Setting the maximum zone-centre phonon frequency without LO shift of Si3N4 (P6_3/m) by varying the biaxial strain in the (0001) plane

The task is to find the biaxial strain in the (0001) plane at which Si3N4 (P6_3/m) has a maximum zone-centre phonon frequency without LO shift of 1055.2 cm⁻¹, to within 3.0 cm⁻¹. Each run uses PBEsol in VASP. Runs can only be done at -1.6, -0.8, 0, +0.8 and +1.6 %. Nothing in between is available.

At 0 %, the first calculation yields 1040.5 cm⁻¹. This is too low, and a single run does not show which way to go. A second run at +1.6 % gives 1011.8 cm⁻¹.

Joining the last two results by a straight line gives about -0.82 % for the target. At -0.8 %, the nearest setting, the result is 1053.7 cm⁻¹. That is close enough to the target of 1055.2 cm⁻¹, so the search stops here after three runs.